# Screening crystals that contain germanium for a target band gap

This entry searches 9 crystals that contain germanium for a band gap of 4.3 eV within 0.2 eV, calculating one candidate at a time by PBEsol+D3(BJ) in GPAW. Before these calculations I relaxed the crystal structures with a different method, r2SCAN.

For every candidate I already have the mean atomic mass, as the following table shows.

| candidate | mean atomic mass (u) |
|---|---|
| CdCu2GeS4 (Ama2) | 55.0 |
| Cu2GeTe3 (Imm2) | 97.1 |
| Si3GeO8 (P-4m2) | 23.7 |
| SiGe3O8 (Cmmm) | 31.2 |
| BaCaGe2H4O8 (I-4) | 28.4 |
| CdCu2GeSe4 (I-42m) | 78.5 |
| CaGeH2O4 (I-42d) | 22.3 |
| SiGeO4 (P2_1/c) | 27.5 |
| Ag2AuGe (F-43m) | 121.3 |

For crystals that contain germanium, earlier results show that a smaller band gap mostly comes with a higher mean atomic mass. This guides my choice among the candidates. Beginning with CdCu2GeSe4, I get 0.0 eV. Since the result lies below the target, I choose a candidate with a lower mean atomic mass. It is CaGeH2O4 (22.3 u), and the result is 4.3 eV. With this result the crystal matches the target, and I stop.